The search covers 12 crystals that contain nitrogen. The goal is an effective hole mass of 1.11 mₑ within 0.04 mₑ, calculated for each candidate in turn with PBE in CP2K 2026.2. A separate PBEsol relaxation fixed the crystal structures before this step.

For each candidate we already know the band gap from previous calculations, as the table shows.

\begin{tabular}{lrr}
\hline
candidate & structure & band gap (eV) \\
\hline
Y6ScGaN8 & P2/m & 0.3 \\
AlGaB2N4 & P3m1 & 3.0 \\
Al2Ga5InN8 & I-4m2 & 1.8 \\
B2PN & Cm & 0.9 \\
Al2Ga3InN6 & P3m1 & 1.1 \\
Y3Al2InN6 & P3m1 & 1.3 \\
ScAl3Ga2N6 & Cm & 3.1 \\
Al2GaN3 & I4/mmm & 2.6 \\
Sc4Al3N7 & Immm & 0.5 \\
CsLiSnN2 & P-4m2 & 0.6 \\
Sc4GaN5 & C2/m & 0.4 \\
ScGaN2 & R3m & 2.2 \\
\hline
\end{tabular}

For crystals that contain nitrogen, previous calculations show that band gap and effective hole mass mostly rise together. A larger band gap thus points to a larger effective hole mass, and we choose accordingly. You start with Sc4Al3N7, which gives 0.42 mₑ. Since the value falls short of the target, ScGaN2 comes next, with a larger band gap of 2.2 eV. It gives 0.83 mₑ. To raise the value, you take AlGaB2N4, with a larger band gap (3.0 eV), and obtain 1.09 mₑ. That matches the target of 1.11 mₑ, and the search ends after three runs.